Using UPET with PET-OMAD-S, the heat capacity at 300 K is calculated for one candidate at a time, to find which of 10 crystals that contain strontium has a value of 25.62 J/(K·mol of atoms), within 0.20 J/(K·mol of atoms). For every candidate, the mean atomic mass is already available, as shown below.

```
candidate      structure  mean atomic mass (u)
SrAlGeH             P3m1                 47.06
SrW2PbO8             I-4                 65.87
SrGaSnH             P3m1                 69.27
SrSb2O6            P-31m                 47.46
SrPb3Se4           Pm-3m                128.14
Sr6SnPbO2          Fm-3m                 88.36
Sr3Ga3Si2GeH3         R3                 50.32
Ba3SrS4            Pm-3m                 78.48
Ba3SrTe4           Pm-3m                126.25
SrPd5             P6/mmm                103.29
```

Among crystals that contain strontium, a higher mean atomic mass has mostly been found together with a higher heat capacity at 300 K in earlier results, so this helped decide which candidate to try next. For the first candidate, SrW2PbO8, the calculated heat capacity at 300 K is 19.82 J/(K·mol of atoms). This is too low, so the next candidate has a higher mean atomic mass: SrPb3Se4, with 128.14 u. It gives 25.49 J/(K·mol of atoms). This is within the tolerance of the target, so this crystal is the one that was looked for.